## Screening single layers for a given electron affinity

Among 16 single layers, which has an electron affinity of 4.9 eV, within 0.1 eV? To find out, we calculated the electron affinity of one candidate at a time with r2SCAN in VASP. The following table lists the band gap of each candidate, taken from earlier calculations.

\begin{tabular}{lr}
\hline
candidate & band gap (eV) \\
\hline
BaSb2Te4 & 1.014 \\
Sc4Te3Se3 & 0.811 \\
Bi2S2O & 2.294 \\
Al3BN4 & 3.524 \\
BiCl3 & 3.807 \\
PbPS3 & 2.455 \\
InF & 2.128 \\
Zn3SiPb2Cl18 & 1.849 \\
BiBr3 & 3.380 \\
Ga8Te2Se5S & 2.223 \\
CaI2 & 4.408 \\
HfPt2S6 & 1.810 \\
Ga3TeSe2 & 2.006 \\
In3TeSeS & 1.871 \\
BiI3 & 2.921 \\
ZrCl2 & 0.762 \\
\hline
\end{tabular}

Among single layers, a larger band gap mostly goes with a smaller electron affinity, according to earlier results. This guides which candidate to try next. A first calculation for Ga8Te2Se5S gives 3.7 eV. The value lies below the target. A crystal with a smaller band gap is therefore next: Sc4Te3Se3, whose band gap is 0.811 eV. It gives 4.9 eV. This crystal therefore meets the requirement, and no further candidates need to be calculated.